The question was at which share of Te replaced by Se the volume per atom of ZnCd3Te4 (Amm2) reached 31.867 Å³, within 0.300 Å³. I answered it with calculations using Stillinger-Weber in LAMMPS 22 Jul 2025. I was limited to runs at 0, 25, 50, 75 and 100 %, so no intermediate settings were tried.

At 25 %, the first result was 30.899 Å³. The result fell short of the target, and I did not yet know which way to go, so I ran 0 % next to find out. It gave 32.497 Å³. The search ended without a match. 31.867 Å³ lay between the results for the neighbouring settings 0 % and 25 %, yet both missed it by more than the tolerance. I reported 0 %, which gave 32.497 Å³, as the closest. Linear interpolation between the two put the target at roughly 10 %.